## A search over strain along [100] under uniaxial stress for a chosen maximum zone-centre phonon frequency without LO shift of LaCuSeO (P4/nmm)

The aim was to find the strain along [100] under uniaxial stress at which the maximum zone-centre phonon frequency without LO shift of LaCuSeO (P4/nmm) reached 449.29 cm⁻¹, within 1.00 cm⁻¹. This was done with PBEsol calculations in VASP. Runs could be performed only at -2, -1, 0, +1 and +2 %.

A first run was made at 0 % and gave 437.13 cm⁻¹.
The value lay below the target, but one run did not indicate the direction of change. A second run at -1 % gave 443.31 cm⁻¹.
Drawing a straight line through the last two results placed the target near -2.0 %. The closest setting available was -2 %, and it gave 449.60 cm⁻¹.
With 449.60 cm⁻¹ at -2 %, the target was met, after three runs.